Searching over the strain along [100] under uniaxial stress for a target density in TaNbN2 (C2)

Here the aim is to adjust the strain along [100] under uniaxial stress until the density of TaNbN2 (C2) comes within 0.01 g/cm³ of 11.65 g/cm³. Each run is a calculation with PBE in GPAW. Only the settings -3.6, -2.4, -1.2 and 0 % are available for the calculations.

At -3.6 %, the calculated value is 11.73 g/cm³. The current value is too high. From physics we expect the following: stretching a crystal usually lowers its density. Following this, we continue with -1.2 % and obtain 11.57 g/cm³. A straight line through the last two results reaches the target at about -2.4 %. The nearest available setting is -2.4 %, which gives 11.65 g/cm³. The value of 11.65 g/cm³ at -2.4 % lies within the tolerance of the target, 11.65 g/cm³, so no further runs are required. The search took three runs.